### Which of the crystals that contain potassium has the wanted minimum direct gap

The task: among 10 crystals that contain potassium, find a crystal with a minimum direct gap of 5.1 eV, within 0.2 eV. GPAW with HSE06@PBE calculates one candidate after another. The crystal structures come from an earlier relaxation with PBE. Each candidate comes with a known mean atomic mass, as listed below:

| candidate | structure | mean atomic mass (u) |
|---|---|---|
| KClO3 | Pnma | 24.5 |
| K3Sb | P6_3/mmc | 59.8 |
| KAlH4 | I-4m2 | 11.7 |
| K2NaCl3 | P-3m1 | 34.6 |
| KSn2BiO6 | Amm2 | 58.1 |
| KBe2BH2O3 | R32 | 13.1 |
| K4NaAgCl6 | Cmmm | 41.7 |
| KLiO | P6_3/mmc | 20.7 |
| K6ZnTe4 | P6_3mc | 73.7 |
| K2SnBr6 | Fm-3m | 75.1 |

Earlier results for crystals that contain potassium show that those with a higher mean atomic mass mostly have a smaller minimum direct gap, and this guides the choice of the next candidate.

Starting with KClO3, we find a minimum direct gap of 7.3 eV.

This is too high, so the next candidate has a higher mean atomic mass: KSn2BiO6, with 58.1 u. It gives 3.4 eV.

A linear estimate gives a mean atomic mass of about 43.5 u. K4NaAgCl6 comes nearest among the remaining candidates, with 41.7 u, and its result is 5.2 eV.

This crystal is therefore the one the search looks for.